**Screening crystals that contain gallium by mean nearest-neighbour distance**

Target: a mean nearest-neighbour distance of 2.4680 Å, within 0.0100 Å. Candidates: 9 crystals that contain gallium. Each is calculated with PET-OMat-S+D3(BJ) in UPET, one at a time. For each candidate, the mean atomic mass is known in advance. The values are:

```
candidate    structure  mean atomic mass (u)
AlGa4In3Te8       P3m1                104.45
AlGaSbAs           R3m                 73.35
AlGaInSe2S          Cm                 66.92
AlGaIn2Se6          Cm                 80.02
AlGaInAs3           Cm                 72.72
AlGaIn2Te4        P3m1                104.59
Al2GaSb3          P3m1                 81.49
ScGaS3            P3m1                 42.17
Ga2CdSnAs4       I-42m                 83.78
```

In earlier results for crystals that contain gallium, mean atomic mass and mean nearest-neighbour distance mostly rise together. We pick candidates with this in mind.

First candidate: AlGaIn2Te4. Result: 2.7031 Å. This is too high. A crystal with a lower mean atomic mass is next: AlGaInSe2S, with 66.92 u. It gives 2.4314 Å. Drawing a straight line through the last two results gives a mean atomic mass near 71.99 u. Next is AlGaInAs3, with 72.72 u. It gives 2.4857 Å. Result: none found. The search rule and the data collected place the mean atomic mass of the wanted crystal between 66.92 u and 72.72 u. Every candidate not yet tried lies outside this range. The closest value was AlGaInAs3's, at 2.4857 Å.